### Minimum optical phonon frequency of Li2NbSbO6 (R-3) as a function of strain along [0001] under uniaxial stress

For Li2NbSbO6 (R-3), the strain along [0001] under uniaxial stress is varied until the minimum optical phonon frequency lies within 1 cm⁻¹ of 127 cm⁻¹. The minimum optical phonon frequency at each setting is calculated with PBEsol in VASP 6.6.1. Runs are available only at -0.75, 0, +0.75 and +1.5 %.

The first run, at +0.75 %, gives 135 cm⁻¹. Since the result lies above the target and the direction of change is not yet known, a second run follows at 0 %: 127 cm⁻¹. This meets the target of 127 cm⁻¹ within the allowed deviation. No further runs are needed.